# Searching crystals that contain ruthenium for a wanted density of states near the Fermi level

We look for a density of states near the Fermi level of 0.670 states/eV per atom, to within 0.030 states/eV per atom, among 13 crystals that contain ruthenium, calculating the candidates one by one with r2SCAN+rVV10 in VASP. Before these calculations, the structures were relaxed with a different method, PBEsol. Each candidate comes with a known mean atomic mass, as listed below.

```
candidate  structure  mean atomic mass (u)
NiRuSi4         R-3m                    45
CoPtRhRu        P4mm                   114
Ru5Si3Ge2       P2/m                    73
LaRu2P2       I4/mmm                    81
SrRu2PbO6      I-42m                    59
Co2Ir2Ru      I4/mmm                   121
Be2PtRu       P4/mmm                    79
Ca2TiRuO6     P4/mmm                    33
Ru2SiO         P-6m2                    62
CdRuAs2          R3m                    91
CoRuSn4       P4/mmm                   106
La2TiRuO6     P4/mmm                    52
Ba2NbRuO6     P4/mmm                    56
```

Among crystals that contain ruthenium, a higher mean atomic mass has mostly gone together with a higher density of states near the Fermi level in earlier results. This helps us decide which candidate to try.

Our first choice is LaRu2P2. Its density of states near the Fermi level is 0.455 states/eV per atom.

That is too low, so next comes a crystal with a higher mean atomic mass: CoRuSn4, whose mean atomic mass is 106 u. It gives 0.685 states/eV per atom.

The value agrees with the target within the tolerance, and the search is complete after two runs.